**Finding the biaxial strain in the (0001) plane that gives ScZnInO4 (R3m) the required minimum direct gap**

The question is at which biaxial strain in the (0001) plane the minimum direct gap of ScZnInO4 (R3m) reaches 1.729 eV, within 0.007 eV. We answer it with optB86b-vdW calculations in VASP. Before these calculations, all structures had been relaxed with r2SCAN. For this question, the choice is limited to -2, -1, 0, +1 and +2 %, since those are the only settings at which runs are possible.

Starting at 0 %, we obtain 1.841 eV. Since the value is too high and one run says nothing about direction, we add a run at −1 %, which yields 1.861 eV. The last change took us further from the target. Running instead at +2 %, on the opposite side, gives 1.733 eV. This is acceptably close to the target of 1.729 eV, so the search is complete.